### Finding a match for a specified band gap among crystals that contain fluorine

The goal was to identify which of 12 crystals that contain fluorine has a band gap of 7.172 eV to within 0.300 eV. For this purpose, the band gap was calculated with PBEsol in FLEUR, one candidate after another. The structures entering the calculations were taken from an earlier relaxation with r2SCAN. The mean atomic mass of each candidate is already known and is listed in the following table.

| candidate | structure | mean atomic mass (u) |
|---|---|---|
| TiZnF6 | R-3 | 28 |
| CsHgF3 | cubic perovskite | 78 |
| La2HS2F | P-6m2 | 60 |
| BaCuF3 | cubic perovskite | 52 |
| K2SiF6 | Fm-3m | 24 |
| CaF2 | fluorite | 26 |
| CaTiF6 | Fm-3m | 25 |
| YOF | R-3m | 41 |
| Sc2In2Sb3F3 | C2 | 74 |
| CsKF2 | P4/mmm | 53 |
| Na3AlF6 | Fm-3m | 21 |
| MgF2 | rutile | 21 |

For crystals that contain fluorine, a higher mean atomic mass has mostly been found alongside a smaller band gap in earlier results, which informed the order in which candidates were examined. We began with CsKF2, for which the calculation yields 4.988 eV. This is below the target, so we turned to a crystal with a lower mean atomic mass, namely YOF (41 u), which gives 4.921 eV. Contrary to the rule of thumb, the result for YOF moved away from the target, indicating that the mean atomic mass is not the sole factor, and the search continued with the remaining candidates. As the value lies below the target, the search continued with K2SiF6, which has a lower mean atomic mass of 24 u and gives 7.588 eV. As the value lies above the target, the search continued with CaF2, which has a higher mean atomic mass of 26 u and gives 7.176 eV. This crystal is therefore the one sought, and the search ended after four runs.